Candidates from a set of 9 crystals that contain aluminium are calculated one at a time with PBEsol+D3(BJ) in SIESTA, until one shows an effective electron mass of 0.36 mₑ within 0.01 mₑ.

For each candidate, the band gap is known from earlier calculations and appears in the table below.

| candidate | structure | band gap (eV) |
|---|---|---|
| AlBSbP | P3m1 | 0.6 |
| Al2InN3 | Cm | 1.8 |
| Al7Sb4P3 | Imm2 | 0.6 |
| Al2SbAs | R3m | 0.6 |
| Al4InSb2As3 | Cm | 1.1 |
| Al3InO6 | R3 | 3.6 |
| LuAlGa2O6 | Cm | 2.7 |
| MgAl2SiO6 | P-3m1 | 1.5 |
| Al3In2Sb2As3 | Cm | 0.8 |

We rely on earlier results for crystals that contain aluminium, in which a larger band gap mostly accompanies a larger effective electron mass, to select among the candidates. The first candidate, MgAl2SiO6, gives 0.46 mₑ. Being above the target, this points to a crystal with a smaller band gap, and AlBSbP, at 0.6 eV, yields 0.26 mₑ. The last two results place the target at a band gap of about 1.0 eV on a straight line. Nearest among the remaining crystals is Al4InSb2As3 (1.1 eV), which gave 0.36 mₑ. This crystal is the one sought, and the search ends.